Calculations with PBEsol in VASP are used to locate the strain along [111] under uniaxial stress at which the volume per atom of Fe (fcc) equals 9.89 Å³ to within 0.01 Å³. Runs are available only at 0, +0.5, +1 and +1.5 %.

At +0.5 %, the starting point, the result is 9.92 Å³.

The current value is too high, and stretching a crystal usually gives it more volume. This points to 0 % as the next setting. It gives 9.89 Å³.

This meets the target of 9.89 Å³ within the allowed deviation. No further runs are needed.